Search among 12 crystals that contain nitrogen for a density of 6.4 g/cm³, within 0.1 g/cm³. Each density is calculated separately, with CHGNet 0.3.0+D3(BJ) in the chgnet package. For each candidate the mean atomic mass is available in advance:

```
candidate          mean atomic mass (u)
GaAlN2 (P4/mmm)                      31
Sc2InN3 (P-3m1)                      41
NbN (I4_1md)                         53
MgMoN2 (P6_3/mmc)                    37
HfBrN (Pmmn)                         91
GaN (rock salt)                      42
Mg2CdN2 (P-3m1)                      38
YAl2In2N5 (Cm)                       44
Mg2PbN2 (P-3m1)                      57
YAl2N3 (P3m1)                        31
AlN (zinc blende)                    20
Sc3AlIn2N6 (C2/m)                    40
```

For crystals that contain nitrogen, a higher mean atomic mass mostly goes with a higher density. We use this to pick the next candidate. The search begins with AlN, whose density is 3.3 g/cm³. The value falls short. The choice moves to a higher mean atomic mass: Mg2PbN2, at 57 u. It gives 6.7 g/cm³. Draw a straight line through the last two results. The target falls at a mean atomic mass of roughly 54 u. Next: NbN, with 53 u. It gives 8.2 g/cm³. For NbN the value went the wrong way. The rule of thumb failed here. The mean atomic mass is not the only factor. The search continues. Since the result is too high, the next candidate has a lower mean atomic mass. This is GaAlN2, with 31 u. Its result: 5.8 g/cm³. The last two results define a straight line. It meets the target near a mean atomic mass of 37 u. Closest left: MgMoN2, at 37 u, giving 6.4 g/cm³. This is the crystal that was sought.